# Search among films with (100) faces for a given ionisation energy

Which of 11 films with (100) faces has an ionisation energy of 4.551 eV, within 0.200 eV? The ionisation energy is calculated for one candidate at a time with LDA in SIESTA 5.4.2. All structures used here had first been relaxed with r2SCAN. The table below lists the band gap for each candidate, taken from earlier calculations.

| candidate | crystal structure | film | band gap (eV) |
|---|---|---|---|
| Cd5Se2S3(100) | I-4m2 | 4.2 Å | 2.05 |
| Ga2InSb3(100) | I-4m2 | 8.8 Å | 0.51 |
| ZnSiN2(100) | Pna2_1 | 7.9 Å | 2.19 |
| Sr4MgZnN4(100) | Cmmm | 5.4 Å | 0.28 |
| CsAg3S2(100) | C2/m | 14.6 Å | 0.50 |
| CuAsS(100) | Pnma | 5.6 Å | 0.38 |
| Ba2Sr2P2O(100) | I4/mmm | 4.8 Å | 1.45 |
| CaLi2SiO4(100) | I-42m | 5.0 Å | 3.44 |
| TaAlO4(100) | C2/m | 5.8 Å | 4.13 |
| Al2Ga3Sb4As(100) | Imm2 | 4.3 Å | 0.85 |
| SiC(100) | C2/m | 10.0 Å | 0.78 |

Within films with (100) faces, earlier work shows that a higher ionisation energy is mostly found together with a larger band gap, and candidates are chosen accordingly.

For Cd5Se2S3(100), the first candidate, the ionisation energy comes out at 6.054 eV. With the result above the target, Al2Ga3Sb4As(100) follows, having a band gap of 0.85 eV, which is smaller. Its result is 5.023 eV. Drawing a straight line through the two latest results gives a band gap of roughly 0.30 eV. Sr4MgZnN4(100), with 0.28 eV, is nearest among those remaining and returns 2.568 eV. Linear estimation from the last two results points to a band gap near 0.74 eV. SiC(100), whose band gap is 0.78 eV, is the closest left, and it gives 4.451 eV. The target is met by SiC(100), at 4.451 eV, after four runs.